Reaching a wanted density of states near the Fermi level in TiCo6Mo (P-6m2): a scan of the pressure

The question here is which pressure brings the density of states near the Fermi level of TiCo6Mo (P-6m2) to 0.921 states/eV per atom within 0.005 states/eV per atom. It is answered with AM05 calculations in SIESTA. Before these calculations, the structures were relaxed with a different method, r2SCAN. At settings other than 0, 4, 8 and 16 GPa, no runs could be done.

We start at 4 GPa, which gives 0.944 states/eV per atom.
Because the value is too high and one run gives no direction, a second calculation is done at 16 GPa. The result is 0.878 states/eV per atom.
A linear estimate from the last two runs puts the target at about 8.2 GPa, so the next run is at 8 GPa, the nearest setting available. It gives 0.920 states/eV per atom.
This is within the tolerance, so the search ended after three runs.